**Finding the strain along [0001] under uniaxial stress that gives Mg4SiGeO8 (P3m1) a target uniaxial stress**

For Mg4SiGeO8 (P3m1), the strain along [0001] under uniaxial stress is changed until the uniaxial stress comes to 2.107 GPa, within 0.400 GPa. Method: rigid-ion Morse. Program: LAMMPS. Runs are available only at -1.6, -0.8, +0.8 and +1.6 %.

The search starts at -1.6 %. The result is -4.375 GPa. The value is too low, and more stretching needs more tensile stress. So -0.8 % comes next. It gives -2.200 GPa. The last two runs, joined by a straight line, point to about +0.78 %. The closest available setting is +0.8 %, which gives 2.193 GPa. This is within the tolerance. The search ends.